Runs with PBE in GPAW are used to find the thickness of a film with (110) faces at which the surface energy of Ni2SiGe (Pmm2) equals 0.75 J/m² within 0.01 J/m². Calculations are available only at the following settings: 4.6, 6.9, 9.1 and 11.4 Å.

We start at 4.6 Å and obtain 0.82 J/m². Starting at an extreme setting gave a value above the target. The remaining candidates therefore all lie on one side, and 9.1 Å is tried next. The result is 0.74 J/m². The run at 9.1 Å gives 0.74 J/m², which meets the target. That ends the search after two runs.